I looked for the biaxial strain in the (0001) plane at which the density of Si3N4 (P6_3/m) comes to 3.13 g/cm³, within 0.01 g/cm³, using PET-OMat-S in UPET 0.3.1. We can only run the calculations at -1, -0.5, 0, +0.5 and +1 %.

At −0.5 %, the first run gives 3.16 g/cm³. The value so far is too high. Since stretching a crystal usually lowers its density, the next run was +0.5 %, which gave 3.11 g/cm³. The last two runs give a linear estimate of about +0.10 %. The next run is at 0 %, the nearest setting, and gives 3.13 g/cm³. The result is within the tolerance. The search is finished after three runs.